Pressure and the density of Ba3Ti2SnO9 (Cmmm)

The goal is the pressure at which Ba3Ti2SnO9 (Cmmm) has a density of 6.600 g/cm³, to within 0.020 g/cm³. Runs use rigid-ion Morse in LAMMPS 22 Jul 2025. The calculations can be run at 0, 2.5, 5 and 10 GPa and at no other settings.

The first run, at 2.5 GPa, gives 6.550 g/cm³. The value so far is too low. Since pressure raises the density, the next setting is 10 GPa, which gives 6.817 g/cm³.

A straight line through the two latest runs hits the target near 3.9 GPa, so the next run is at 5 GPa. It gives 6.643 g/cm³. Between 2.5 GPa and 5 GPa there is no further setting, and the target 6.600 g/cm³ lies between their results. Neither is within the tolerance. The closest result is 6.643 g/cm³, from 5 GPa. Interpolating linearly, the target would be met at about 3.8 GPa.